The task is to find the pressure at which the volume per atom of Rb2AgBiCl6 (P4/mmm) reaches 31.28 Å³, within 0.30 Å³. We answer it with PBE calculations in SIESTA. Here the available settings are 0, 2, 4 and 8 GPa, and results exist for no others.

At 8 GPa, the first run gives a value of 27.29 Å³.

The result up to now is too low. It is known that pressure lowers the volume per atom, so the setting should be changed in that sense, and we therefore try 2 GPa, obtaining 31.39 Å³. This meets the target of 31.28 Å³ within the tolerance, which ends the search.